We have 10 crystals of four elements. We want one with a maximum zone-centre phonon frequency without LO shift of 279 cm⁻¹, give or take 20 cm⁻¹. Each candidate is calculated separately with SevenNet-0+D3(BJ) in SevenNet.

Before we start, let us look at what is known. Earlier calculations provide the mean nearest-neighbour distance of each candidate. The table lists them.

\begin{tabular}{lr}
\hline
candidate & mean nearest-neighbour distance (Å) \\
\hline
LuTlAsCl (R3m) & 2.833 \\
Y2SiGeO7 (Cm) & 1.790 \\
Ga3InSe2S2 (Pm) & 2.404 \\
Ga8Te3Se3S2 (Cm) & 2.453 \\
Ba2TiPbO6 (Fm-3m) & 2.193 \\
ScAl2Cu3O6 (C2/m) & 1.885 \\
Sr2ZrPbO6 (Fm-3m) & 2.261 \\
SrZrAl2O6 (R32) & 1.961 \\
La2LuAlO6 (R-3) & 2.046 \\
GaSbTeSe2 (R3m) & 2.720 \\
\hline
\end{tabular}

Here is a useful pattern from earlier results. Among crystals of four elements, the maximum zone-centre phonon frequency without LO shift is mostly lower when the mean nearest-neighbour distance is larger. This guides the search.

Let us begin with ScAl2Cu3O6. Its maximum zone-centre phonon frequency without LO shift is 706 cm⁻¹.

The value lies above the target. The next candidate should have a larger mean nearest-neighbour distance. Ga3InSe2S2 has 2.404 Å, and it gives 302 cm⁻¹.

A straight line through the last two results puts the target at a mean nearest-neighbour distance of about 2.434 Å. Of the remaining candidates, Ga8Te3Se3S2 comes nearest (2.453 Å), and it gives 282 cm⁻¹.

This crystal fits. The search is over.